## Crystals of space group Cm that contain phosphorus: selection by formation energy

Question: which of 11 crystals of space group Cm that contain phosphorus has a formation energy of −0.45 eV/atom, within 0.05 eV/atom? The formation energy is calculated with SevenNet-l3i5+D3(BJ) in SevenNet 0.13.0, one candidate at a time.

The candidates and their volume per atom, taken from earlier calculations:

```json
[
  {"candidate": "AlGa4As4P", "volume per atom (Å³)": 22.26},
  {"candidate": "AlIn4As4P", "volume per atom (Å³)": 26.69},
  {"candidate": "SiGe2P3", "volume per atom (Å³)": 19.93},
  {"candidate": "Al3Ga5As4P4", "volume per atom (Å³)": 21.31},
  {"candidate": "AlGa3As2P2", "volume per atom (Å³)": 21.35},
  {"candidate": "Ga4SbAs4P", "volume per atom (Å³)": 23.67},
  {"candidate": "KPH2SeO3", "volume per atom (Å³)": 14.86},
  {"candidate": "Al3In5As4P4", "volume per atom (Å³)": 24.75},
  {"candidate": "KPH2SO3", "volume per atom (Å³)": 14.19},
  {"candidate": "KPTeH2O3", "volume per atom (Å³)": 16.18},
  {"candidate": "Ga4InAs4P", "volume per atom (Å³)": 23.28}
]
```

In earlier results for crystals of space group Cm that contain phosphorus, volume per atom and formation energy mostly rise together, with a larger volume per atom corresponding to a higher formation energy. Candidates are chosen accordingly.

Ga4InAs4P is taken first. Result: −0.30 eV/atom. The result is too high. AlGa4As4P, with a smaller volume per atom of 22.26 Å³, follows and gives −0.36 eV/atom. Linear estimate from the last two points: target at a volume per atom of about 20.73 Å³. Closest remaining candidate: Al3Ga5As4P4, at 21.31 Å³. Result: −0.42 eV/atom. This crystal satisfies the tolerance for the target value −0.45 eV/atom, which ends the search after three runs.